Which of 12 crystals of space group R3m has a minimum direct gap of 0.717 eV, within 0.080 eV? We calculate the minimum direct gap for one candidate at a time with optB88-vdW in VASP 6.6.1. The structures used here come from an earlier relaxation with PBE.

Each candidate's mean atomic mass is already known. It is listed below.

| candidate | mean atomic mass (u) |
|---|---|
| SiSn | 73.40 |
| MgZn2Cd2S5 | 54.02 |
| Al7Sb3As4 | 60.99 |
| GeSnSe2 | 87.32 |
| Al3GaInAs5 | 64.01 |
| SnPbSeS | 109.24 |
| Ti2Pt2SiGe | 97.77 |
| MgZn2Cd2Te5 | 101.79 |
| GeSnTeSe | 99.48 |
| SiGe | 50.36 |
| LiCuHBr | 37.85 |
| SiC | 20.05 |

Earlier results for crystals of space group R3m show that those with a higher mean atomic mass mostly have a smaller minimum direct gap. This guides the choice. The first candidate is Ti2Pt2SiGe. Its minimum direct gap comes out as 1.176 eV. Too high. We pick a candidate with a higher mean atomic mass, SnPbSeS (109.24 u). The result is 0.166 eV. Linear estimate: a mean atomic mass of about 102.98 u. Nearest remaining candidate: MgZn2Cd2Te5 (101.79 u). Result: 0.664 eV. The search is complete. This is the crystal it was looking for.